This section describes a search for the biaxial strain in the (001) plane that brings the minimum direct gap of Y2Cl3 (C2/m) to 0.830 eV, with a tolerance of 0.004 eV. All runs use PBE in VASP. Runs are restricted to the settings 0, +1.2, +2.4 and +3.6 %.

Starting at 0 %, the first result is 0.802 eV. With the first run made at a limit of the range and its value too low, settings on only one side are left for consideration. +1.2 % is selected next. The result is 0.828 eV. This result is accepted as within the tolerance, and the search is concluded.